# Protocol: selecting one of the crystals of four elements by its elastic constant C44

Which of 8 crystals of four elements has an elastic constant C44 of 43.69 GPa, within 2.00 GPa? I calculate the elastic constant C44 candidate by candidate with PBE in SIESTA 5.4.2.

For each candidate the mean nearest-neighbour distance is available from earlier calculations and is listed here.

| candidate | structure | mean nearest-neighbour distance (Å) |
|---|---|---|
| NaLiBrCl | R3m | 2.74 |
| AlIn2AsP2 | I-4m2 | 2.52 |
| NaLiNb2O4 | P-3m1 | 2.18 |
| Na2TaNbO6 | R3 | 2.03 |
| Ba2LuNbO6 | Fm-3m | 2.23 |
| AlIn2AsP2 | P3m1 | 2.53 |
| Cs4InTl3I8 | P-3m1 | 3.67 |
| SrLi4S2Br2 | P4/mmm | 2.57 |

Guide for the search: among crystals of four elements, earlier results show that a larger mean nearest-neighbour distance mostly comes with a lower elastic constant C44.

Run 1: AlIn2AsP2 (P3m1), with an elastic constant C44 of 29.46 GPa. The last value is too low. I continue with Ba2LuNbO6, whose mean nearest-neighbour distance of 2.23 Å is smaller, and get 76.50 GPa. The linear estimate points to a mean nearest-neighbour distance of about 2.44 Å. I take AlIn2AsP2 (I-4m2), whose mean nearest-neighbour distance of 2.52 Å is nearest among the remaining ones, and get 41.75 GPa. The target of 43.69 GPa is met by AlIn2AsP2 (I-4m2), with 41.75 GPa. This concludes the search after three runs.